The question addressed here is at which pressure the mean nearest-neighbour distance of Ti2TaAl6 (C222) reaches 2.68 Å, within 0.01 Å, and it is answered by PBEsol calculations in GPAW 26.7.0. Calculations are available only at 0, 5, 10 and 20 GPa, so the answer can be given only in terms of these settings.

The first setting tried is 10 GPa, which gives 2.65 Å.
It is established that pressure usually brings the atoms closer together. As the value found up to this point is too low, the search continued at 5 GPa, where the calculation gave 2.68 Å.
No further calculation is required, as this result already lies within the tolerance.